Finding the strain along [0001] under uniaxial stress at which BaSrBrN (R3m) reaches a chosen mean nearest-neighbour distance

In this exercise we ask at which strain along [0001] under uniaxial stress the mean nearest-neighbour distance of BaSrBrN (R3m) reaches 2.8363 Å, within 0.0006 Å. We answer the question with PET-MAD-S 1.6 calculations in UPET 0.3.1. Only -1.2, 0, +1.2 and +2.4 % are available as settings for the runs, and any answer must be chosen from among them.

Our first run is at 0 %, and it comes out at 2.8400 Å.

Since the value is too high and stretching a crystal usually moves its atoms apart, there is no need to test settings on the other side. The next run, at -1.2 %, produces 2.8362 Å.

This lies within the tolerance of the target, so the search ends here.